Target: a density of 10.288 g/cm³ ± 0.010 g/cm³ for BaAu2 (P6/mmm). Parameter varied: biaxial strain in the (10-10) plane. Method: optB88-vdW, VASP 6.6.1. The protocol allows calculations at -1, -0.5, 0, +0.5 and +1 % and at no intermediate or further settings.

The first run is made at 0 % and gives 10.364 g/cm³. The current result is too high. It is known that stretching a crystal usually lowers its density, so the search moves to +1 %, where the value is 10.265 g/cm³.

The target therefore lies between the results at 0 % and +1 %, so the next run is at +0.5 %, between the two. It gives 10.314 g/cm³. At this point the search stops without success. The results for the adjacent settings +0.5 % and +1 % lie on either side of the target of 10.288 g/cm³, but neither is within the tolerance. Setting +1 % is the closer, with 10.265 g/cm³. Drawing a straight line between the two results gives about +0.77 % for the target.